## A crystal with the wanted maximum atomic spin moment among crystals of space group P-3m1

The task here is to pick out, from 15 crystals of space group P-3m1, one with a maximum atomic spin moment of 1.65 μB to within 0.20 μB. The maximum atomic spin moment is calculated one crystal after another, using PBEsol in VASP. The table lists the volume per atom of each candidate, known from previous calculations.

| candidate | volume per atom (Å³) |
|---|---|
| KEuAu2As2 | 24.727 |
| NbMnP2 | 13.869 |
| MnZnSe2 | 18.719 |
| NiPd | 12.732 |
| MnZnTe2 | 22.806 |
| VMnP2 | 12.412 |
| CrFeSe2 | 16.102 |
| VCrSe2 | 16.562 |
| CsVMo2O8 | 18.415 |
| Sr3Zr2RuO9 | 13.308 |
| NiIr | 12.531 |
| Co2N3 | 8.041 |
| Ho2SeO2 | 16.763 |
| MnZnS2 | 16.220 |
| Mg4CdCoO6 | 9.877 |

Past results on crystals of space group P-3m1 point one way. A larger volume per atom usually comes with a larger maximum atomic spin moment, and that helps decide what to try.

1. The first run is for VCrSe2: 2.98 μB.
2. That's too high, so next is a crystal with a smaller volume per atom: Sr3Zr2RuO9, at 13.308 Å³. It gives 1.39 μB.
3. A linear estimate from the two most recent results suggests a volume per atom of approximately 13.840 Å³. The nearest remaining candidate is NbMnP2, with 13.869 Å³, which yields 1.82 μB.

That is the one. Finished after three runs.